At what strain along [0001] under uniaxial stress does the density of LaYAl2O6 (R32) come to 6.051 g/cm³, within 0.007 g/cm³? The runs below, done with PBEsol in VASP 6.6.1, answer this. Keep in mind that we can run it at -3, -2, -1 and 0 %, and at no other setting.

I started at −1 %, which gave 6.035 g/cm³. Up to now the value is too low. It is known that stretching a crystal usually lowers its density. Following that, the search moves on to −2 %, where the result is 6.072 g/cm³. Neither −2 % nor −1 % gives a result within the tolerance, although they are neighbouring settings and 6.051 g/cm³ lies between their results. Of the two, −1 % comes closest, at 6.035 g/cm³. Drawing a straight line between the two results puts the target at about −1.4 %.